The question is which of 10 crystals of space group I4/mmm that contain carbon reaches a maximum zone-centre phonon frequency without LO shift of 1345.0 cm⁻¹, with a tolerance of 40.0 cm⁻¹. Candidates are calculated individually with SevenNet-l3i5 in SevenNet 0.13.0.

The mean nearest-neighbour distance of each candidate is known from earlier calculations and is listed below.

| candidate | mean nearest-neighbour distance (Å) |
|---|---|
| Zr2HfCN2 | 2.294 |
| TiTa2Cr2C5 | 2.092 |
| Zr4TaC5 | 2.301 |
| Cd4CCl4 | 2.621 |
| Au2BC2 | 1.769 |
| Cd4CBr4 | 2.702 |
| Pd2BC2 | 1.704 |
| Hf3C2N | 2.294 |
| Ti3C2N | 2.147 |
| Zr3C2N | 2.337 |

The candidates are crystals of space group I4/mmm that contain carbon. For such crystals of space group I4/mmm that contain carbon, earlier results link a larger mean nearest-neighbour distance with a lower maximum zone-centre phonon frequency without LO shift in most cases. The choice relies on this link.

The first calculation, for Zr4TaC5, yields a maximum zone-centre phonon frequency without LO shift of 588.2 cm⁻¹. Below target. Next is Pd2BC2, chosen for its smaller mean nearest-neighbour distance (1.704 Å), with the result 1331.1 cm⁻¹. The value falls inside the tolerance. This is the crystal the search was for.